## Screening crystals that contain titanium for a target maximum zone-centre phonon frequency without LO shift

The aim is to find which of 13 crystals that contain titanium has a maximum zone-centre phonon frequency without LO shift of 198 cm⁻¹, within 10 cm⁻¹. The maximum zone-centre phonon frequency without LO shift is calculated with PET-OMat-S in UPET, one candidate at a time.

For each candidate, the volume per atom has been computed before. The following table lists these values.

| candidate | structure | volume per atom (Å³) |
|---|---|---|
| Ti6FeTeS | P-6 | 15.96 |
| TiAu2 | I4/mmm | 17.13 |
| TiSi | Cmmm | 14.61 |
| Ti2Fe8WMo | P3m1 | 12.30 |
| TiWAs2 | Imm2 | 16.64 |
| Ti2VSi | P4/mmm | 14.72 |
| TiTaRhRu | P4mm | 15.39 |
| TiVMnRu | P4mm | 13.28 |
| HfTiNb2N4 | P2/m | 10.87 |
| ZrTiO4 | Pc | 11.22 |
| TiMoN | Imma | 12.15 |
| Zr2HfTiSi4 | Pm | 16.94 |
| TiAl8Cu3 | C222 | 16.03 |

In earlier results for crystals that contain titanium, candidates with a larger volume per atom have mostly had a lower maximum zone-centre phonon frequency without LO shift. This is used here to narrow the choice.

1. For Ti6FeTeS, the first candidate, the result is 300 cm⁻¹.
2. To bring the value down toward the target, we move to a larger volume per atom with TiAu2, whose volume per atom is 17.13 Å³. Its result is 204 cm⁻¹.

This crystal meets the requirement, and the search is complete after two runs.